Films that contain molybdenum: looking for a suitable density of states near the Fermi level

Here is the search for a density of states near the Fermi level of 0.706 states/eV per atom, within 0.030 states/eV per atom, among 13 films that contain molybdenum. The density of states near the Fermi level was calculated for one candidate at a time, with r2SCAN in the unnamed plane-wave code.

Earlier calculations already give us the mean nearest-neighbour distance for every candidate, listed here:

```
candidate,crystal structure,film,mean nearest-neighbour distance (Å)
Ti3Al2Mo(11-20),P-3m1,8.9 Å,2.6743
Ti3MoSi2C6(100),C2,9.7 Å,1.8998
HfTiMo2Si4(100),C2/m,12.5 Å,2.4770
W2MoSi5Ge(010),Cm,6.8 Å,2.5356
Ti2Mo2CN(100),I-4m2,4.2 Å,2.0153
WMoSi2C4(11-20),P3m1,6.2 Å,1.8729
Ta4WMo5(110),P4/mmm,4.5 Å,2.6299
W2MoSi4Ge2(100),Fmm2,6.9 Å,2.5411
VMo3Si2Ge2(100),–,"10 Å, V at the surface",2.4872
WMo(010),Imma,4.4 Å,2.5789
NbMo(010),Cmmm,9.1 Å,2.7117
TaW3Mo(010),Fmm2,9.0 Å,2.7049
TiMoN(100),Imma,8.3 Å,2.0206
```

I chose candidates with one trend in mind: in earlier results for films that contain molybdenum, those with a larger mean nearest-neighbour distance tend to have a higher density of states near the Fermi level.

First up was Ti3MoSi2C6(100), at 0.227 states/eV per atom.

The value falls short, which calls for a larger mean nearest-neighbour distance. VMo3Si2Ge2(100), with 2.4872 Å, gave 0.730 states/eV per atom.

This crystal fits the target, so no further candidates needed checking.